# Target elastic constant C13: a search across crystals of space group R-3m that contain oxygen

To find which of 11 crystals of space group R-3m that contain oxygen has an elastic constant C13 of 14.7 GPa within 3.0 GPa, I calculated the candidates one by one with PBEsol in VASP 6.6.1. For reference, the candidates and their volume per atom, known from earlier calculations, are:

```
candidate	volume per atom (Å³)
Cu3AuO2	13.727
BaCdC2O6	13.538
KLaO2	18.206
KYO2	15.743
Ga3InCd2O8	12.063
KScO2	13.502
Sc3Zn2GaO8	11.462
YAuO2	16.167
Cs2MgS2O6	16.591
ScAuO2	13.597
CaZn3O4	10.597
```

To choose among the candidates, I relied on earlier results for crystals of space group R-3m that contain oxygen: in these, the elastic constant C13 is mostly lower where the volume per atom is larger.

The elastic constant C13 of KYO2, the first candidate, is 35.9 GPa. To bring the result down, I turned to Cs2MgS2O6, which has a larger volume per atom of 16.591 Å³. Its result is 14.6 GPa. That is within the tolerance of the target, and I stopped the search at this crystal.